At which share of Zn replaced by Mg does the Young's modulus of Zn3SiO5 (P4/nmm) reach 142.96 GPa, within 2.00 GPa? SevenNet-l3i5 calculations in SevenNet answer this. The answer is limited to the computed settings, which are 33.3, 66.7, 83.3 and 100 %.

A first calculation at 83.3 % yields 174.89 GPa. The value lies above the target, and a probe at 33.3 % follows to find the direction. It returns 142.25 GPa. The result lies within the tolerance, and the search stops here. Exactly 142.96 GPa would lie at about 34.4 %, interpolated between the runs.